# The surface energy of PtSi2SnC2 (Imm2) and the thickness of a film with (010) faces needed to hit the target

My goal was a surface energy of 1.262 J/m² for PtSi2SnC2 (Imm2), within 0.005 J/m², by adjusting the thickness of a film with (010) faces. I did the calculations in the chgnet package at the CHGNet 0.3.0 level. Any run I do has to be at one of 4.8, 6.5, 8.1 and 9.7 Å, as no other settings are possible.

Starting at 8.1 Å, I got a value of 1.173 J/m².

The result fell short of the target. I needed a second point to find the direction, so I tried 4.8 Å. That gave 1.262 J/m².

This is close enough to 1.262 J/m², and the search ended with that run.